# A target band gap among crystals that contain copper

Which of 14 crystals that contain copper has a band gap of 1.388 eV, within 0.040 eV? We calculate the band gap for one candidate at a time with MS2 in GPAW. Before these calculations, each structure was relaxed with HSE06. The mean atomic mass of every candidate is known in advance. It is listed below.

\begin{tabular}{lr}
\hline
candidate & mean atomic mass (u) \\
\hline
CdCu2SiSe2S2 (Fmm2) & 61 \\
Ga2CuAgTe2SeS (P1) & 85 \\
Al3CuP2Te2 (P-4m2) & 58 \\
Sr2CuAuO4 (C2/m) & 62 \\
Al2CuAsTe2 (I-4m2) & 75 \\
Al2CuAsS2 (I-4m2) & 43 \\
Ga2CuAgTe2S2 (C2) & 79 \\
Al3CuP2S2 (P-4m2) & 34 \\
Ga2CuAgTe2Se2 (C2) & 91 \\
Al2CuAsSe2 (I-4m2) & 58 \\
Ga3CuAsPTe2 (I2\_12\_12\_1) & 79 \\
Cu2ZnSnS4 (I-4) & 55 \\
TiCu2HgS4 (I-42m) & 63 \\
Al3CuP2Se2 (P-4m2) & 46 \\
\hline
\end{tabular}

Earlier results for crystals that contain copper link the two properties: a higher mean atomic mass usually means a smaller band gap. We use this to choose.

The first candidate is Al3CuP2Te2. Its band gap comes out as 0.728 eV.

The result falls short of the target, so a lower mean atomic mass is needed. Al3CuP2S2 has 34 u and gives 1.379 eV.

This crystal fits. No further candidate is needed.